We sought the strain along [001] under uniaxial stress at which the transverse strain of Al3Ga2InP6 (Cm) reaches -0.23 %, within 0.05 %. The transverse strain was calculated with PBEsol in VASP 6.6.1. Only -1.6, -0.8, +0.8 and +1.6 % are available as settings for the runs.

The run at +1.6 % gives -0.52 %. The current result is too low. Because a crystal that is stretched in one direction usually shrinks across it, the search moved to -0.8 %, which gave 0.27 %.

A straight line through the last two runs points to about +0.72 %. The run at +0.8 %, the nearest setting, gives -0.26 %. This lies within the tolerance, which ends the search after three runs.